The aim was to find the share of Ga replaced by Al at which the formation energy of Ga6SbAs3P2 (Cm) reached −0.519 eV/atom, within 0.008 eV/atom. Each run was a PET-MAD-S 1.6 calculation in UPET. The calculations could be set up only at the following settings: 0, 33.3, 50, 83.3 and 100 %.

The search began at 100 %, which gave −0.553 eV/atom.

The value from the first run, made at the edge of the available settings, was too low. This left settings on one side only. 83.3 % came next and gave −0.518 eV/atom. This met the target within the tolerance. In all, two runs were made.